Picking a crystal by effective electron mass from crystals that contain oxygen

I go through 12 crystals that contain oxygen one by one, calculating the effective electron mass with PBEsol in the unnamed code, until one is within 0.030 mₑ of 0.540 mₑ.

For each candidate the band gap is already known from earlier calculations, as follows.

```
candidate  structure  band gap (eV)
SrSnO3          Pnma           2.02
Pb4TeSO10         Cm           1.44
NaLiCO3     P6_3/mmc           3.06
Ba2ZrSnO6     P4/mmm           3.36
Na3LiC2O6      P-6m2           3.11
SrZrAl2O6        R32           3.57
Na2BiSbO4         C2           1.03
ZrSnPb2O6       Pmm2           2.68
La2ScGaO6       C2/m           4.06
TaNbAg2O6         R3           1.71
CaCdC2O6         R-3           3.58
BaTiO3           R3m           2.32
```

I go by a trend from earlier results for crystals that contain oxygen: the ones with a larger band gap mostly also have a larger effective electron mass. Run 1 is BaTiO3, giving 0.956 mₑ. Above target, so I go to Pb4TeSO10, with a smaller band gap of 1.44 eV, and get 0.529 mₑ. That is within tolerance: Pb4TeSO10 gives 0.529 mₑ. Total: two runs.